Control of the density of HfTe2 (CdI2 type) by the strain along [0001] under uniaxial stress

For HfTe2 (CdI2 type), we search for the strain along [0001] under uniaxial stress that gives a density of 8.30 g/cm³, within 0.01 g/cm³, using PBE+D3(BJ) as implemented in the unnamed plane-wave code. We compute this quantity only at -1.2, 0, +1.2 and +2.4 %.

The search begins at 0 %, which yields 8.38 g/cm³. With the current value too high, we turn to +2.4 %, because stretching a crystal usually lowers its density. This run yields 8.23 g/cm³. From a linear estimate, the target lies at about +1.3 %. The nearest setting we can use is +1.2 %, and it yields 8.30 g/cm³. With this value inside the tolerance around the target of 8.30 g/cm³, the search concludes.